Among 10 crystals that contain tantalum, which one has a maximum zone-centre phonon frequency without LO shift of 572.4 cm⁻¹, to within 20.0 cm⁻¹? Each candidate is calculated in turn with MACE-MPA-0, using MACE.

The table below lists the mean atomic mass of each candidate, which is already known.

```
candidate          structure  mean atomic mass (u)
Ta3As2P                 Imm2                120.61
TaCoIrRu                Pmmm                133.29
TiTaVC                   R3m                 72.94
Na2TaNbO6               P4/m                 41.58
TaCrMo2N4              P-6m2                 60.11
TiTa2SiC2               I4mm                 76.98
TaNb                  P4/mmm                136.93
BaTaO3      cubic perovskite                 73.26
K3Ta2NbSe9            P4/mmm                 85.52
TiTaC2                  Pmmn                 63.21
```

Earlier results for crystals that contain tantalum show that those with a higher mean atomic mass mostly have a lower maximum zone-centre phonon frequency without LO shift, and we use this to guide the choice.

1. For Ta3As2P, the first candidate, the calculated maximum zone-centre phonon frequency without LO shift is 360.5 cm⁻¹.
2. Since the value is too low, we try K3Ta2NbSe9, whose mean atomic mass is lower at 85.52 u. The result is 188.3 cm⁻¹.
3. Contrary to the rule of thumb, K3Ta2NbSe9 takes us further from the target. Clearly the mean atomic mass does not decide everything, but we carry on. Since the value is too low, we try Na2TaNbO6, whose mean atomic mass is lower at 41.58 u. The result is 880.1 cm⁻¹.
4. From a straight line through the two most recent results, we need a mean atomic mass of about 61.12 u. TaCrMo2N4, with 60.11 u, is the closest of the remaining candidates and gives 553.2 cm⁻¹.

That is within the tolerance, so the search ends here after four runs.